### Tuning the band gap of HfSn3O8 (C2/m) through the biaxial strain in the (001) plane

The question addressed by these HSE06@PBE calculations in GPAW 26.7.0 is at which biaxial strain in the (001) plane the band gap of HfSn3O8 (C2/m) equals 3.68 eV, within a tolerance of 0.02 eV. The calculations start from structures that had previously been relaxed with PBEsol. Runs can be performed at 0, +0.8, +1.6 and +2.4 %, and at no settings in between.

A first calculation at 0 % returns 3.71 eV. The opening run sat at one end of the available settings, and the value it produced was too high. The remaining candidates all lie on one side, so +0.8 % comes next. Its result is 3.63 eV. Both neighbouring settings, 0 % and +0.8 %, miss the tolerance, although the target of 3.68 eV lies between their results. The search therefore reports 0 % as the closest, with 3.71 eV. Interpolating linearly between the two results gives an estimate of about +0.30 %.